Using GPAW 26.7.0 with PBEsol, we search for the thickness of a film with (110) faces giving CuInS2 (I-42d) a minimum direct gap of 1.555 eV, within 0.050 eV. The structures had been relaxed beforehand with r2SCAN. Only the settings 3.9, 5.8, 7.8 and 9.7 Å are available for runs.

At 9.7 Å, the first result is 0.648 eV. Starting from an extreme setting left just one direction open once the first value proved too low. Next in line is 7.8 Å, which yields 0.726 eV. Going further in the same direction, 5.8 Å returns 0.968 eV. Not far enough yet. The next run, at 3.9 Å, yields 1.575 eV. Since this falls within the tolerance, no further run is needed.